Target: a formation energy of -0.4531 eV/atom, within 0.0090 eV/atom, among 10 crystals of space group R3m that contain phosphorus. Each candidate is calculated in turn using PBE in Quantum ESPRESSO. The table gives the known mean atomic mass for every candidate.

```
candidate    mean atomic mass (u)
In5Sb4P                    109.21
Al5Sb4P                     65.29
Al2In5As3P4                 69.77
Al2In3P5                    55.33
MgSnP2                      51.24
Ga5Sb4P                     86.66
Ga2In2Sb3P                  95.67
Ga5Sb2As2P                  77.30
AlGa6P7                     47.30
AlIn3P4                     61.92
```

Among crystals of space group R3m that contain phosphorus, a higher mean atomic mass has mostly gone with a higher formation energy in earlier results. The choice follows this. Starting with In5Sb4P, the calculated formation energy is -0.1074 eV/atom. As the value is above the target, MgSnP2 is chosen next for its lower mean atomic mass of 51.24 u. It yields -0.2642 eV/atom. That is too high. The next candidate has a lower mean atomic mass: AlGa6P7 (47.30 u), which gives -0.4582 eV/atom. This crystal is the one sought, and the search ends.